Finding the biaxial strain in the (001) plane at which Si2GeO6 (C2) reaches a target volume per atom

We want a volume per atom of 12.85 Å³ for Si2GeO6 (C2), within 0.02 Å³. The setting to change is the biaxial strain in the (001) plane. All runs are r2SCAN calculations in VASP 6.6.1. The choice is limited to -1, -0.5, 0, +0.5 and +1 %. A run at a setting in between is not possible.

The first setting is 0 %. It gives 12.95 Å³.

So far the result is too high. Because stretching a crystal usually gives it more volume, the next setting is -1 %. It gives 12.74 Å³.

We draw a straight line through the last two results. It meets the target near -0.48 %. We run at -0.5 %, the closest setting, and get 12.84 Å³.

This meets the target. The search is over after three runs.